Tuning the lattice parameter b of Al2GaBN4 (Aem2) by share of Al replaced by Sc

The task is to find the share of Al replaced by Sc for which the lattice parameter b of Al2GaBN4 (Aem2) equals 6.05 Å, allowing 0.03 Å. Runs are done with PBE in VASP. Only 0, 25, 50 and 75 % can be run, and nothing else is available.

Run 1, at 25 %, gives 6.19 Å. That is above the target. With only one point the direction is unclear, so a second run at 50 %, giving 6.47 Å.

The value moved the wrong way. Switched to the opposite side, 0 %, which gives 6.03 Å. This is close enough to 6.05 Å, so the search ends here, after three runs.

For reference, the full list of runs, in the sequence they were done:

| share replaced (%) | b (Å) |
|---|---|
| 25 | 6.19 |
| 50 | 6.47 |
| 0 | 6.03 |